Here we search for the pressure at which the elastic constant C11 of Zr (hcp) equals 125.53 GPa to within 0.50 GPa, using PET-OMAD-S in UPET 0.3.1. Calculations are only available at the following settings: 0, 1.5, 3 and 4.5 GPa.

To begin with, we calculate at 0 GPa and get 122.01 GPa. A first run at the outermost setting gave a value that was too low. The only way to go from there is toward the other end, so we tried 3 GPa next and got 128.71 GPa. Drawing a straight line through the last two results puts the target at about 1.6 GPa. We run at 1.5 GPa, the closest setting available, and get 125.45 GPa. This is close enough to the target of 125.53 GPa, and the search ends after three runs.